In this example we had 15 crystals that contain zinc and wanted to find one with an effective hole mass of 1.6 mₑ, within 0.1 mₑ. We calculated the effective hole mass with PBE+D3(BJ) in SIESTA, one candidate at a time.

Before starting, we collected the band gap of every candidate from earlier calculations, as shown in the following table.

\begin{tabular}{lr}
\hline
candidate & band gap (eV) \\
\hline
MgZn3TeS3 (P3m1) & 0.45 \\
MgZn6O7 (Imm2) & 1.10 \\
MgZn3O4 (P-43m) & 1.44 \\
MgZn6CdS8 (P-42m) & 2.23 \\
MgZn3Sn2Se3S3 (P31m) & 0.47 \\
MgZn2CdS4 (P3m1) & 1.82 \\
MgZn3Se2S2 (P3m1) & 1.90 \\
MgZn3O4 (Amm2) & 1.48 \\
Mg7ZnO8 (P2/m) & 3.77 \\
Mg3Zn2O5 (Immm) & 2.75 \\
ZnSiN2 (R3m) & 0.74 \\
MgZnCdS2O (Cmc2\_1) & 1.34 \\
MgZn3Te2S2 (P3m1) & 0.62 \\
Ca2ZnF6 (Immm) & 5.27 \\
MgZnO2 (P-4m2) & 2.03 \\
\hline
\end{tabular}

Among crystals that contain zinc, a larger band gap had mostly gone together with a larger effective hole mass in earlier results. This pattern helped us decide which candidate to try. We started with MgZn3TeS3. Its effective hole mass was 0.3 mₑ. The result was below the target. We therefore picked MgZn6CdS8, with a larger band gap of 2.23 eV, and got 0.4 mₑ. Since the value was too low, the next candidate needed a larger band gap. We took Ca2ZnF6 (5.27 eV), which gave 3.3 mₑ. The last two results defined a straight line, which met the target at a band gap of about 3.49 eV. We chose Mg7ZnO8 (3.77 eV) as the closest match and obtained 2.5 mₑ. Too high. We moved to a crystal with a smaller band gap and chose Mg3Zn2O5, at 2.75 eV. Its result was 1.5 mₑ. This was the crystal we had been looking for, so the search stopped here.